### Looking for a target bulk modulus among crystals of space group Pn-3m

Out of 8 crystals of space group Pn-3m, we want the one with a bulk modulus of 128.81 GPa, give or take 4.00 GPa. Each candidate gets its own PET-OMat-S run in UPET 0.3.1.

First, the volume per atom of each candidate. These come from earlier calculations.

| candidate | volume per atom (Å³) |
|---|---|
| Mg3ZnSi2 | 20.41 |
| Co2SiGe3 | 14.55 |
| Na2O | 21.54 |
| Mg3CdGe2 | 22.56 |
| Al2NiCu5 | 12.18 |
| Co2Si3Ge | 13.48 |
| Hg3As2 | 28.36 |
| Cd3Sb2 | 32.28 |

We look at earlier results for crystals of space group Pn-3m. Those with a larger volume per atom mostly show a lower bulk modulus. So we choose with that in mind.

Start with Mg3ZnSi2. It comes out at 57.90 GPa. Below target. Next is Al2NiCu5, whose volume per atom is smaller, at 12.18 Å³. We get 141.56 GPa. Draw a straight line through the last two results. Target at a volume per atom of about 13.43 Å³. So we take Co2Si3Ge, whose volume per atom is 13.48 Å³. That gives 156.39 GPa. With Co2Si3Ge we drifted away from the target. So there's more to it than the volume per atom. Let's continue. To lower the result, a candidate with a larger volume per atom was selected: Co2SiGe3, with 14.55 Å³. It gives 126.88 GPa. That is within the tolerance of the target. So we have found it, after four runs.